Using vdW-DF-cx in Quantum ESPRESSO, we search for the share of Zr replaced by Ti at which the density of states near the Fermi level of ZrN (rock salt) equals 0.401 states/eV per atom within 0.004 states/eV per atom. The crystal structures were relaxed beforehand with PBE. Calculations can be run at 0, 33.3, 66.7 and 100 % and at no other settings.

The first run, at 100 %, gives 0.424 states/eV per atom. Result of the first run: too high, at the end of the range of settings. The search therefore continues on the one remaining side, with 33.3 %, which gives 0.401 states/eV per atom. The result meets the target of 0.401 states/eV per atom within tolerance, and the search is complete.